Out of 12 crystals that contain chlorine, we want the one with a band gap of 2.7 eV, within 0.2 eV. Candidates are calculated in turn with PBE, using Quantum ESPRESSO 7.5. For each candidate, the formation energy is already known from earlier calculations, as listed here.

```json
[
  {"candidate": "CdPbCl4", "structure": "P4/mmm", "formation energy (eV/atom)": -1.037},
  {"candidate": "ZrBrCl", "structure": "P4/nmm", "formation energy (eV/atom)": -0.872},
  {"candidate": "Rb2ClF", "structure": "Pma2", "formation energy (eV/atom)": -2.247},
  {"candidate": "LiAgCl3", "structure": "R3c", "formation energy (eV/atom)": -0.946},
  {"candidate": "AgCl", "structure": "rock salt", "formation energy (eV/atom)": -0.459},
  {"candidate": "Al7CCl12", "structure": "R-3", "formation energy (eV/atom)": -0.885},
  {"candidate": "CaHClO", "structure": "P6_3mc", "formation energy (eV/atom)": -2.149},
  {"candidate": "Cs2TeCl6", "structure": "Fm-3m", "formation energy (eV/atom)": -1.361},
  {"candidate": "Li10PNCl4", "structure": "Pm", "formation energy (eV/atom)": -1.159},
  {"candidate": "Na4AgCl5", "structure": "Immm", "formation energy (eV/atom)": -1.574},
  {"candidate": "Cs2Cd2Br3Cl3", "structure": "P-6m2", "formation energy (eV/atom)": -1.448},
  {"candidate": "MnCoCl2F2", "structure": "Cmmm", "formation energy (eV/atom)": -1.421}
]
```

Earlier results for crystals that contain chlorine show that those with a higher formation energy mostly have a smaller band gap. We use this to choose the next candidate.

The first calculation, for AgCl, gives a band gap of 0.9 eV. Too low. We move to a lower formation energy and take LiAgCl3, with -0.946 eV/atom, which gives 0.0 eV. LiAgCl3 went the wrong way despite its formation energy. So formation energy alone does not decide it, and the search goes on. Since that is too low, we choose Na4AgCl5, with a lower formation energy of -1.574 eV/atom, and obtain 2.7 eV. The search stops with this crystal, since it is the one we were looking for.